Which of 9 crystals that contain arsenic has a minimum direct gap of 1.34 eV, within 0.04 eV? The minimum direct gap is calculated for one candidate at a time with r2SCAN+D4 in VASP 6.6.1. The table lists the known mean atomic mass of every candidate.

```
candidate,mean atomic mass (u)
Al4SbAs3 (Amm2),56.81
Ga2AsP (P3m1),61.34
Al2SbAs (P3m1),62.66
Al2GaAs2P (Imm2),50.75
AlAs (zinc blende),50.95
AlInAs2 (P-4m2),72.91
AlGa2As3 (P3m1),65.20
Al5InAs5P (Cm),54.61
AlInAsP (Pmm2),61.92
```

In earlier results for crystals that contain arsenic, those with a higher mean atomic mass mostly showed a smaller minimum direct gap. Candidates are chosen with this in mind. AlAs is taken first and gives 2.72 eV. Too high, so the search turns to a higher mean atomic mass, choosing AlGa2As3 (65.20 u), which gives 1.32 eV. The target is reached with AlGa2As3, at 1.32 eV, after two runs.